# Which of the films with (001) faces has the ionisation energy we need

Which of these 8 films with (001) faces has an ionisation energy of 7.08 eV, to within 0.10 eV? We work through them one at a time with r2SCAN in GPAW.

For each candidate, the band gap is known from earlier calculations and is given in the following table.

```
candidate,crystal structure,film,band gap (eV)
CsReO4(001),I4_1/amd,14.7 Å,4.523
BaSrTe2(001),–,"13 Å, Ba at the surface",1.988
NaI(001),rock salt,12.8 Å,4.542
YVO4(001),I4_1/a,5.6 Å,3.519
RhPSe(001),P2_13,11.6 Å,0.277
YN(001),rock salt,14.6 Å,0.592
CaSO4(001),Cmcm,7.0 Å,6.279
CsI3(001),Pnma,5.0 Å,2.323
```

To pick candidates we lean on earlier results for films with (001) faces: those with a larger band gap mostly have a higher ionisation energy.

The first candidate is CsReO4(001). Its ionisation energy comes out as 7.69 eV. Too high. The next candidate is CsI3(001), with a smaller band gap of 2.323 eV, and it gives 6.32 eV. The linear estimate says a band gap of about 3.543 eV. We pick YVO4(001), whose band gap of 3.519 eV is the closest available, and obtain 7.63 eV. This search ended without a match. Going by the results so far and the rule that guided the search, the crystal we want should have a band gap between 2.323 eV and 3.519 eV, but none of the candidates we have not yet tried falls in that range. The closest we came was YVO4(001), at 7.63 eV.